The task is to find the pressure at which TiWCN (P3) has a density of 9.909 g/cm³. A result within 0.020 g/cm³ counts. We use PET-OMat-S in UPET. Keep in mind that we cannot pick any setting we like. Runs exist for 0, 2.5, 5 and 10 GPa and nothing else.

The first run is at 0 GPa. It gives 9.808 g/cm³. We are too low at the moment. Recall that pressure raises the density. This points us to 5 GPa, which gives 9.994 g/cm³. From a straight line through the last two results, we expect the target near 2.7 GPa. The nearest setting on offer is 2.5 GPa. There we get 9.903 g/cm³. The result lies within the tolerance. The search is over after three runs.